Searching crystals that contain tin for a chosen band gap

We search among 10 crystals that contain tin for one with a band gap of 1.108 eV within 0.100 eV, computing one candidate after the other with PBE in CP2K 2026.2. The candidates and their known mean atomic masses:

| candidate | structure | mean atomic mass (u) |
|---|---|---|
| Ge3SnF8 | C2 | 40.7 |
| Ca2TiSnO6 | R3m | 34.3 |
| Ca2SnPbO6 | P4/mmm | 50.2 |
| CuSn | P4/mmm | 91.1 |
| SnO2 | I-42d | 50.2 |
| SrSn2PbO6 | I-42m | 62.8 |
| Cd2GeSnO6 | R3 | 51.2 |
| Ba6SnPbO2 | Fm-3m | 118.2 |
| AlSn | P6_3/mmc | 72.8 |
| Au6GeSn | Pmm2 | 171.6 |

Earlier results for crystals that contain tin show that those with a higher mean atomic mass mostly have a smaller band gap. We use this to guide the choice. First we compute Ba6SnPbO2 and find a band gap of 0.000 eV. We need a lower mean atomic mass and take AlSn, with 72.8 u. It returns 0.000 eV. That is too low, so we take a crystal with a lower mean atomic mass: Ge3SnF8, with 40.7 u. It gives 3.804 eV. Fitting a straight line to the last two results places the target at a mean atomic mass of about 63.5 u. SrSn2PbO6, at 62.8 u, is the closest of those left, and its result is 1.147 eV. That matches the target 1.108 eV within the tolerance, and the search stops at this crystal after four runs.